Using FLEUR MaX-R8.1 and PBEsol, we sought the thickness of a film with (001) faces at which the density of states near the Fermi level of Fe2Ni (I4/mmm) comes to 0.91 states/eV per atom, with a tolerance of 0.01 states/eV per atom. Relaxation of the structures was done earlier with PBE. We can run at 5.5, 11.1, 16.6 and 22.2 Å and at no other setting.

A first calculation at 22.2 Å yields 0.89 states/eV per atom.

With the first run at an extreme setting and its value too low, the search can only continue to one side. 16.6 Å gives 0.91 states/eV per atom. The target, 0.91 states/eV per atom, is met within tolerance, and the search ends.